Among 10 crystals of space group Cmc2_1, I am looking for one with a shear modulus of 14.03 GPa, within 3.00 GPa. I calculate the shear modulus one candidate at a time with PET-OMAD-S in UPET.

I start from earlier calculations, which give the mean nearest-neighbour distance for every candidate:

<table>
<tr><th>candidate</th><th>mean nearest-neighbour distance (Å)</th></tr>
<tr><td>Si2N2O</td><td>1.6711</td></tr>
<tr><td>Sc2AlN3</td><td>1.9653</td></tr>
<tr><td>Al2GaAs3</td><td>2.4531</td></tr>
<tr><td>Si2P2O</td><td>1.8876</td></tr>
<tr><td>Li2SiO3</td><td>1.7249</td></tr>
<tr><td>Si2As2O</td><td>1.9440</td></tr>
<tr><td>Mg2PbSe2S</td><td>2.5354</td></tr>
<tr><td>AlGa2As3</td><td>2.4512</td></tr>
<tr><td>Mg2HgSe2S</td><td>2.5006</td></tr>
<tr><td>Al3PN2</td><td>1.9796</td></tr>
</table>

Earlier results for crystals of space group Cmc2_1 indicate that the shear modulus tends to be lower when the mean nearest-neighbour distance is larger, so I chose candidates with this in mind.

The first calculation, for AlGa2As3, gives 36.09 GPa.

Above target, so the next candidate is Mg2PbSe2S, with a larger mean nearest-neighbour distance of 2.5354 Å. It gives 6.51 GPa.

Drawing a straight line through the two latest results suggests a mean nearest-neighbour distance of roughly 2.5140 Å. The closest remaining crystal is Mg2HgSe2S, at 2.5006 Å, which yields 12.76 GPa.

I therefore ended the search here, since this is the crystal I set out to find.